## Finding the right formation energy among crystals of space group R-3m

Which of 12 crystals of space group R-3m has a formation energy of -1.26 eV/atom, to within 0.10 eV/atom? To find out, the formation energy is calculated for one candidate at a time with PBE in CP2K.

What we do know beforehand is the mean atomic mass of every candidate, as follows.

| candidate | mean atomic mass (u) |
|---|---|
| TaMo | 138.45 |
| CaTi4O8 | 27.66 |
| ZrTaSi2 | 82.09 |
| PdBi | 157.70 |
| TiCu | 55.71 |
| Mg6CdS7 | 34.48 |
| Pb5TeS4 | 129.18 |
| ZrHf | 134.86 |
| Na2Li2TeO | 33.91 |
| LiHF2 | 11.49 |
| Li4Au | 44.95 |
| HfSnSe4 | 102.18 |

The choice is guided by what earlier results show for crystals of space group R-3m: those with a higher mean atomic mass mostly also have a higher formation energy.

First up is TiCu: its formation energy comes out at 0.11 eV/atom. Since the value is above the target, a crystal with a lower mean atomic mass comes next. LiHF2, whose mean atomic mass is 11.49 u, yields -2.31 eV/atom. Joining the last two results with a straight line gives a mean atomic mass of about 30.68 u for the target, and among the remaining crystals CaTi4O8 (27.66 u) lies nearest. Its result is -2.97 eV/atom. Contrary to the rule of thumb, CaTi4O8 takes us further from the target, a reminder that the mean atomic mass is not the whole story. We carry on. Since the value is below the target, a crystal with a higher mean atomic mass comes next. Li4Au, whose mean atomic mass is 44.95 u, yields -0.16 eV/atom. A linear estimate from the two latest results places the target at about 38.18 u in mean atomic mass. Mg6CdS7, at 34.48 u, is the closest remaining candidate, giving -1.29 eV/atom. This crystal is the one the search set out to find.